Among 11 crystals of space group Cmc2_1, which one has a band gap of 3.0 eV, within 0.2 eV? To answer this, we calculate the band gap with G0W0@PBE in VASP, one candidate after another. The crystal structures had been relaxed beforehand with PBEsol.

Below, the candidates appear with their known mean atomic mass.

| candidate | mean atomic mass (u) |
|---|---|
| AlB2N3 | 15 |
| Sc2AlN3 | 26 |
| HfSi2C3 | 45 |
| Si2N2O | 20 |
| Li2SiO3 | 15 |
| RbKS3 | 44 |
| Ti2N2O | 28 |
| MgGeO2 | 32 |
| B3P2N | 18 |
| LiSi2N3 | 18 |
| Cs2Se3 | 101 |

Earlier results for crystals of space group Cmc2_1 show a pattern. Those with a higher mean atomic mass mostly have a smaller band gap. This guides the choice of candidates. The search starts with Cs2Se3, which gives 1.8 eV. The value is too low. A lower mean atomic mass is called for, so HfSi2C3 comes next (45 u). The result is 0.5 eV. Against expectation, HfSi2C3 moved away from the target. The mean atomic mass is a useful guide, but not a complete one. We proceed. Being below the target, this result points to a crystal with a lower mean atomic mass. Si2N2O, whose mean atomic mass is 20 u, gives 7.1 eV. Drawing a straight line through the last two points, we expect the target at a mean atomic mass of roughly 36 u. We take MgGeO2 (32 u), the nearest remaining. The result is 2.9 eV. The search is complete after four runs. This is the crystal sought.